## Finding a target ionisation energy among sheets that contain platinum

Goal: which of 8 sheets that contain platinum has an ionisation energy of 5.44 eV, within 0.09 eV? Ionisation energy calculated one candidate at a time, with LDA in Quantum ESPRESSO. Note on geometry. Relaxed earlier with PBE+D3(BJ), a different method. Below is the band gap for every candidate, taken from earlier calculations.

```
candidate                  form  band gap (eV)
PtSnSe2S2              2 layers          0.407
PtSnS4                 3 layers          0.758
PtSe2                  2 layers          0.167
NiPtO4                 2 layers          0.489
HfPtS4                 3 layers          0.750
PtTe2      parallel, Te over Te          0.224
PdPtCl4                2 layers          1.019
PtO2                   5 layers          1.270
```

Among sheets that contain platinum, earlier results link a larger band gap to a higher ionisation energy in most cases. The choice follows this. First candidate: PtTe2. Ionisation energy: 4.72 eV. Under target, so larger band gap next. Candidate NiPtO4, band gap 0.489 eV. Result: 7.60 eV. Linear estimate: band gap near 0.290 eV. Nearest remaining candidate is PtSnSe2S2, at 0.407 eV. Got 5.54 eV. Result: none. Wanted a crystal with a band gap between 0.224 eV and 0.407 eV. This follows from the results so far and the rule that guided the search. No remaining candidate has a value there. PtSnSe2S2 was nearest, at 5.54 eV.